From 8 crystals of space group P4/mmm, a crystal is to be identified whose maximum zone-centre phonon frequency without LO shift is 143.56 cm⁻¹, within 10.00 cm⁻¹. The maximum zone-centre phonon frequency without LO shift is obtained one candidate at a time from r2SCAN calculations in VASP. Earlier calculations give the following values of mean nearest-neighbour distance for the candidates.

```
candidate  mean nearest-neighbour distance (Å)
SrAuO2                                    2.26
FeNi                                      2.51
Li2BrCl                                   2.65
SrCuO2                                    2.12
AlIn                                      3.04
TaIr                                      2.80
SrAgO2                                    2.25
Cd2TeSe                                   2.95
```

Among crystals of space group P4/mmm, the maximum zone-centre phonon frequency without LO shift has in earlier results mostly fallen as the mean nearest-neighbour distance rises, and the search is guided accordingly.

The first crystal calculated is SrCuO2, with a result of 517.06 cm⁻¹.

The result lies above the target. The next choice is therefore TaIr, whose mean nearest-neighbour distance of 2.80 Å is larger. Its result is 177.11 cm⁻¹.

The last two results, joined by a straight line, point to a mean nearest-neighbour distance of about 2.87 Å. The nearest candidate left is Cd2TeSe (2.95 Å), which gives 139.42 cm⁻¹.

This crystal therefore satisfies the condition, and the search ends after three runs.